For Ga2InN3 (P6_3mc), the biaxial strain in the (0001) plane that gives a mean nearest-neighbour distance of 1.9689 Å, within 0.0004 Å, is sought here with PET-MAD-S 1.6 in UPET 0.3.1. The accessible settings are limited to -1.5, -1, -0.5 and 0 %, and no intermediate values can be run.

A first run at 0 % yields 1.9716 Å. So far the result is too high, and stretching a crystal usually moves its atoms apart. This points to -1 % as the next setting, which yields 1.9661 Å. Drawing a straight line through the last two results points to about -0.49 %. At -0.5 %, the nearest setting available, the result is 1.9688 Å. This meets the target of 1.9689 Å within the tolerance, and no further runs are needed after three runs.